The aim is a minimum direct gap of 4.50 eV for GaBN2 (P3m1), with a tolerance of 0.01 eV. The required biaxial strain in the (0001) plane is located by a series of HSE06@PBE calculations in GPAW. The geometries used here had been obtained beforehand by relaxation with r2SCAN. The settings considered here are restricted to -0.8, 0, +0.8 and +1.6 %.

The first run, at 0 %, yields 4.42 eV. As the value lies below the target and one run alone does not indicate the trend, -0.8 % is tried next, giving 4.34 eV.

A straight line through the last two runs reaches the target at about +0.80 %. The nearest available setting, +0.8 %, gives 4.47 eV. Since the target was approached but not reached, the setting is moved further, to +1.6 %, resulting in 4.50 eV. This lies within the tolerance, and the search was concluded after four runs.